Strain normal to the plane of WMo (Cmmm) as a function of biaxial strain in the (010) plane

This section determines, by PBE calculations in VASP 6.6.1, the biaxial strain in the (010) plane that brings the strain normal to the plane of WMo (Cmmm) to −0.91 % within 0.20 %. Calculations are available only at the following settings: -2, -1, +1 and +2 %.

The search begins at −2 %, where the value obtained is 1.80 %. The setting −1 % is chosen next, since the value so far is too high and a crystal that is stretched in a plane usually gets thinner across it. The calculation at −1 % gives 0.92 %. The linear estimate based on the last two runs is +1.1 %. At +1 %, the nearest setting available, the result is −0.89 %. The tolerance is met, and no further runs are needed. The search took three runs.